At which pressure does the minimum direct gap of La2HfPbO6 (R-3) reach 2.602 eV, within 0.020 eV? We answer this with PBE calculations in VASP 6.6.1. We can only run the calculation at 0, 2, 4 and 8 GPa. No other settings are available.

At 0 GPa, the first run gives 2.763 eV.

The first run used the setting at one end of the range, and its result was too high. Only settings on one side remain. The next run uses 2 GPa and gives 2.683 eV.

A linear estimate puts the target at about 4.0 GPa. We choose the nearest setting, 4 GPa. The run gives 2.592 eV.

This is close enough to 2.602 eV. The search ends after three runs.